We're looking among 13 films that contain tungsten for one with a surface energy of 3.10 J/m², to within 0.10 J/m². We work through them one by one, using PBEsol in VASP. The table below collects the mean nearest-neighbour distance of the candidates, as found in earlier calculations.

| candidate | crystal structure | film | mean nearest-neighbour distance (Å) |
|---|---|---|---|
| CoW2B2(100) | Immm | 7.9 Å | 2.055 |
| WMoN2(11-20) | P3m1 | 7.3 Å | 1.978 |
| W3Mo2(110) | C2/m | 8.4 Å | 2.586 |
| IrWO5(010) | Amm2 | 7.8 Å | 1.869 |
| VWCN(11-20) | R3m | 7.5 Å | 1.947 |
| NiPtW(010) | Imm2 | 3.8 Å | 2.515 |
| TiV2W(110) | Heusler | 4.3 Å | 2.469 |
| NbW2Mo(010) | Cmm2 | 4.5 Å | 2.572 |
| WSnTe2S2(110) | Imm2 | 10.7 Å | 2.513 |
| NbWMo(11-20) | P3m1 | 6.7 Å | 2.681 |
| ZrWN2(11-20) | P-6m2 | 7.3 Å | 2.080 |
| WMo2Si6(001) | C222 | 6.6 Å | 2.520 |
| HfWO4(010) | Cmmm | 6.9 Å | 1.971 |

Earlier results for films that contain tungsten show that those with a larger mean nearest-neighbour distance mostly have a higher surface energy. We can use that to guide the choice.

Our first calculation is for WMo2Si6(001), and it gives 2.26 J/m².

Too low. Next is NbWMo(11-20), whose mean nearest-neighbour distance is larger at 2.681 Å, and it gives 3.18 J/m².

This crystal fits, and the search ends after two runs.